Calculations with PET-MAD-S 1.6 in UPET 0.3.1 were performed for one candidate at a time, to identify which of 11 crystals of space group Pmm2 has a maximum zone-centre phonon frequency without LO shift of 873.51 cm⁻¹ within 20.00 cm⁻¹. The following table lists the known mean atomic mass of each candidate.

| candidate | mean atomic mass (u) |
|---|---|
| TaWMo2P4 | 85.1 |
| NbW3C2N2 | 87.1 |
| Cu2AgPt | 107.5 |
| GaIn2AuP4 | 77.5 |
| Ca2Li2AsP | 33.3 |
| Ga2In2AsN3 | 60.8 |
| Si5Ge2C5 | 28.8 |
| TiMoN2 | 43.0 |
| InCu6Bi | 88.1 |
| SiSn | 73.4 |
| Ga2In2Bi3P | 128.4 |

The choice of candidates relied on earlier results for crystals of space group Pmm2, in which the maximum zone-centre phonon frequency without LO shift is mostly lower where the mean atomic mass is higher. The search starts with Ga2In2AsN3, which gives 548.14 cm⁻¹. Too low. Moving to a lower mean atomic mass, the next candidate is Si5Ge2C5 (28.8 u), which yields 879.41 cm⁻¹. The result matches the target of 873.51 cm⁻¹ within the tolerance, so this is the crystal sought.